### Finding a crystal with a chosen ionisation energy among films that contain gallium

I look for an ionisation energy of 4.951 eV, within 0.040 eV, among 9 films that contain gallium. Each candidate is calculated separately with PBE in the unnamed code.

Earlier calculations give the mean nearest-neighbour distance of each candidate:

```
candidate           crystal structure                   film  mean nearest-neighbour distance (Å)
Ga2SbP(110)                         –  9 Å, P at the surface                                 2.47
Al2Ga3Sb5(11-20)                  R3m                  8.8 Å                                 2.68
Al2Ga2AsP3(010)                    Cm                  5.9 Å                                 2.37
Ga2AsN(11-20)                     R3m                  3.6 Å                                 2.01
Ca4LiGaAs4(010)                    Cm                  4.2 Å                                 2.63
GaAs(110)                 zinc blende                  4.1 Å                                 2.43
Ga2In2AsPN2(11-20)                  –  7 Å, P at the surface                                 2.17
Ga3InSb4(11-20)                   R3m                 11.2 Å                                 2.70
Ga6Sb2AsP3(100)                    C2                 18.4 Å                                 2.45
```

Among films that contain gallium, a larger mean nearest-neighbour distance has mostly gone with a lower ionisation energy in earlier results. This guides my choice.

1. I begin with Ga2SbP(110) and get an ionisation energy of 4.702 eV.
2. Too low a result was obtained, and the next candidate, GaAs(110), was picked for its smaller mean nearest-neighbour distance of 2.43 Å. Its result is 5.218 eV.
3. Too high. Moving to a larger mean nearest-neighbour distance, the next choice is Ga6Sb2AsP3(100) (2.45 Å), which yields 4.816 eV.

I made three runs in total and found nothing. Judging by those results and the search rule, the wanted mean nearest-neighbour distance lies between 2.43 Å and 2.45 Å. I have no untried candidate there. The closest I got was 4.816 eV, for Ga6Sb2AsP3(100).